### Setting the effective hole mass of WMoSe4 (Pmmn) with the biaxial strain in the (010) plane: a worked example

Our task concerns WMoSe4 (Pmmn). We look for the biaxial strain in the (010) plane at which its effective hole mass is 1.037 mₑ, within 0.004 mₑ. The calculations use GFN1-xTB and run in tblite 0.8.0. Keep in mind that only a few settings are available. They are -0.5, 0, +0.5 and +1 %.

Our starting point is 0 %. There the calculation gives 1.091 mₑ. The target is lower than this. With only one run, the direction is unknown. So we also calculate at +0.5 %, which yields 1.063 mₑ. The last two runs define a straight line. That line hits the target near +0.96 %. We run at +1 %, the nearest setting, and obtain 1.038 mₑ. This is within the tolerance. So the search stops here.